At what biaxial strain in the (0001) plane does the maximum zone-centre phonon frequency without LO shift of C (P6_3/mmc) come to 1541.23 cm⁻¹? A result within 6.00 cm⁻¹ is accepted, and each run is made with rev-vdW-DF2 in Quantum ESPRESSO 7.5. Only a limited set of settings is available for the calculations, namely -1, -0.5, 0, +0.5 and +1 %.

The search is begun at -1 %, where 1630.18 cm⁻¹ is found. A result that is too high was obtained at the extreme setting used first. Hence only the settings on the remaining side need be considered. With -0.5 %, the value 1600.15 cm⁻¹ is found. The linear estimate from the last two runs is about +0.48 %. Since +0.5 % is the nearest available setting, it is chosen, and it gives 1541.50 cm⁻¹. Since this lies within the tolerance, no further run is needed.